### Screening crystals of space group C2/m for a particular linear thermal expansion coefficient at 300 K

One at a time, 9 crystals of space group C2/m are examined with PET-OMAD-S in UPET to find a crystal whose linear thermal expansion coefficient at 300 K comes to 17.01 ×10⁻⁶/K, within 0.40 ×10⁻⁶/K.

Each candidate's formation energy is known from earlier work of this kind and is shown in the following table.

| candidate | formation energy (eV/atom) |
|---|---|
| NbSb2 | -0.325 |
| WAs2 | -0.109 |
| BaSrCd4As4 | -0.620 |
| NbP2 | -0.785 |
| Na3Sc2InS6 | -1.484 |
| TaSb2 | -0.193 |
| Na3ScIn2S6 | -1.190 |
| BaMg2SbAs | -0.846 |
| Ba3SrLi4P4 | -0.941 |

Among crystals of space group C2/m, previous calculations indicate that a higher formation energy usually goes with a smaller linear thermal expansion coefficient at 300 K. This trend informs which candidate to examine next.

The first candidate is NbP2, whose linear thermal expansion coefficient at 300 K comes out as 5.18 ×10⁻⁶/K. The last result lies below the target, which points to a crystal with a lower formation energy. Na3Sc2InS6, at -1.484 eV/atom, produces 17.21 ×10⁻⁶/K. This is the crystal the search was meant to find, and it took two runs to reach it.